The aim is to find the pressure at which the density of KYS2 (R-3m) reaches 3.316 g/cm³, within 0.020 g/cm³. Calculations with r2SCAN in VASP 6.6.1 are used to answer this. Because the runs were restricted to 0, 2, 4 and 6 GPa, intermediate settings are not considered here.

For the first run, at 0 GPa, the value obtained is 3.082 g/cm³.
Given that pressure raises the density, and that the present value is too low, the setting 4 GPa follows. Its result is 3.309 g/cm³.
In total two runs were needed, as this result falls within the tolerance.